We look for the pressure that gives Mg2CdCu3Sb4 (P-42m) a density of 5.988 g/cm³, within 0.030 g/cm³, using PBEsol calculations in VASP. The available runs cover 0, 2, 4, 6 and 8 GPa and nothing in between.

The first run, at 0 GPa, gives 5.792 g/cm³.

So far the result is too low, and pressure raises the density. That points the search toward 2 GPa, where the value becomes 5.982 g/cm³. The value meets the target of 5.988 g/cm³ within the tolerance. The search is complete after two runs.